Finding the biaxial strain in the (100) plane that gives LuAgS2 (I4_1/amd) a desired effective hole mass

At which biaxial strain in the (100) plane does the effective hole mass of LuAgS2 (I4_1/amd) come to 0.49 mₑ, within 0.01 mₑ? We settle this by calculations with PBEsol in VASP 6.6.1. Calculations are available only at the following settings: -1.6, -0.8, 0, +0.8 and +1.6 %.

The first run, at 0 %, gives 0.45 mₑ. This is too low, and from one run alone we cannot tell which way to go. A second run at -1.6 % gives 0.42 mₑ. A linear estimate from the last two points puts the target near +2.13 %, so we run at +1.6 %, the closest setting, and obtain 0.52 mₑ. Following a straight line through the previous two results leads to about +0.64 %, so the next run is at +0.8 %. It gives 0.47 mₑ. Neither +0.8 % nor +1.6 % gives a result within the tolerance, although the target of 0.49 mₑ lies between their results. Since they are neighbouring settings, there is nothing left to try. We report +0.8 % as the closest, with 0.47 mₑ, and note that a straight line between the two results reaches the target near +1.12 %.